### Picking a candidate from crystals that contain nickel by maximum zone-centre phonon frequency without LO shift

Among 11 crystals that contain nickel, we want one whose maximum zone-centre phonon frequency without LO shift is 159 cm⁻¹, within 20 cm⁻¹. The maximum zone-centre phonon frequency without LO shift is calculated for each candidate in turn, with SevenNet-l3i5 in SevenNet. Here is the mean nearest-neighbour distance of each candidate, taken from earlier calculations:

```
candidate            mean nearest-neighbour distance (Å)
LiNiClO6 (P312)                                     1.80
La2TiNiS6 (Fm-3m)                                   2.50
NiMo (CsCl type)                                    2.60
Ti2NiPd3Ge3 (Amm2)                                  2.54
FeNi (CsCl type)                                    2.45
Fe3CoNi5Pt3 (Pmm2)                                  2.51
FeNiMo4B4 (C2/m)                                    2.09
Ni2Cu3AgSn2 (Pm)                                    2.59
Co2Ni2RuSi10 (R-3m)                                 2.31
MnNi9Pt2 (P-3m1)                                    2.54
Cd3Ni4Si3 (Pm)                                      2.41
```

The choice is guided by earlier results for crystals that contain nickel, where a larger mean nearest-neighbour distance usually came with a lower maximum zone-centre phonon frequency without LO shift.

Our first run is on Fe3CoNi5Pt3, which gives 268 cm⁻¹. Too high. Next is NiMo, whose mean nearest-neighbour distance is larger at 2.60 Å, and it gives 166 cm⁻¹. This one is within tolerance: NiMo comes out at 166 cm⁻¹ against a target of 159 cm⁻¹, found in two runs.